Calculations with rev-vdW-DF2 in VASP were used to find the pressure giving AlBN2 (Cm) a volume per atom of 9.73 Å³, within 0.07 Å³. Runs were possible only at the following settings: 0, 4, 8 and 12 GPa.

The search began at 0 GPa, which gave 10.14 Å³. Because pressure lowers the volume per atom and the value so far was too high, the setting 4 GPa was tried next. It gave 9.68 Å³. This was close enough to 9.73 Å³, and the search was closed after two runs.